At which strain along [001] under uniaxial stress does the Fermi velocity of Mn2ZnAl (P4/mmm) reach 3.62 ×10⁵ m/s, within 0.01 ×10⁵ m/s? Calculations with PBEsol in GPAW 26.7.0 answer this. Only the values -1.6, -0.8, 0, +0.8 and +1.6 % can be sampled in the calculations.

The first run, at 0 %, gives 3.71 ×10⁵ m/s. The value is too high. A second run, at +0.8 %, is needed to see which way to go. It gives 3.74 ×10⁵ m/s. From a straight line through the last two points, the target lies at about -2.40 %. The run at -1.6 % gives 3.62 ×10⁵ m/s. This value is close enough to the target. The search is complete after three runs.

The table below lists all runs in the order in which they were made.

| strain (%) | mean Fermi velocity (×10⁵ m/s) |
|---|---|
| 0 | 3.71 |
| 0.8 | 3.74 |
| -1.6 | 3.62 |